I am looking for the biaxial strain in the (010) plane at which the density of TiTa (Cmmm) comes to 10.868 g/cm³ (within 0.010 g/cm³), using r2SCAN in the unnamed code. My runs are restricted to -1, -0.5, 0, +0.5 and +1 %.

At +0.5 % I get 10.785 g/cm³.
The value so far was too low. Since stretching a crystal usually lowers its density, I moved to −0.5 %, on the side this points to, and obtained 10.886 g/cm³.
Between −0.5 % and +0.5 % the value must pass the target, so I calculated at 0 % next and got 10.835 g/cm³.
I found no setting that works. The target of 10.868 g/cm³ falls between the results for −0.5 % and 0 %, and there is no available setting between these two. Both results miss the tolerance. The closest is −0.5 %, at 10.886 g/cm³. Interpolating linearly, I estimate that the target would be reached at about −0.32 %.